# Finding a crystal with a chosen ionisation energy among films with (10-10) faces

Our task is to find, among 11 films with (10-10) faces, a crystal with an ionisation energy of 4.5 eV, within 0.1 eV. Each candidate gets its own WC calculation in SIESTA. Here is the band gap for each candidate, taken from earlier calculations.

```
candidate        crystal structure                     film  band gap (eV)
Na2LiF3(10-10)               P-3m1                    5.5 Å          5.890
Cd3TeSe2(10-10)                  –  11 Å, Te at the surface          0.798
CdS(10-10)                  P6_3mc                   10.9 Å          1.266
Cd3Se2S(10-10)                   –   11 Å, S at the surface          1.385
Zn3CdO4(10-10)                   –  11 Å, Cd at the surface          0.631
CdSn2Te3(10-10)              P-3m1                    3.9 Å          0.323
MgZn3O4(10-10)                   –  11 Å, Mg at the surface          1.389
ZnO(10-10)                       –  11 Å, Zn at the surface          1.104
ZnSnF6(10-10)                  R-3                    7.6 Å          1.731
ZnS(10-10)                wurtzite                    6.6 Å          2.635
CdSe(10-10)               wurtzite                   14.9 Å          1.155
```

Earlier results for films with (10-10) faces show that those with a larger band gap mostly have a higher ionisation energy. We use that to pick which candidate to try. The first candidate is ZnS(10-10), which gives 6.0 eV. Since we're above the target, we try CdSn2Te3(10-10), with its smaller band gap of 0.323 eV. It gives 4.5 eV. That matches what we want, so this crystal is our answer.